We searched for the biaxial strain in the (111) plane that brought the density of YN (rock salt) to 5.966 g/cm³, within 0.007 g/cm³, using r2SCAN calculations in the unnamed code. Runs were limited to -1.5, -1, -0.5 and 0 %, and the answer was sought among these settings only.

At 0 %, the first calculation gave 5.825 g/cm³. The result was too low, and it is known that stretching a crystal usually lowers its density. The search therefore moved to −0.5 %, which gave 5.870 g/cm³.

The last two runs, joined by a straight line, pointed to about −1.57 %. The next run was therefore made at −1.5 %, the nearest available setting, and gave 5.961 g/cm³. With this result inside the tolerance, the search was complete after three runs.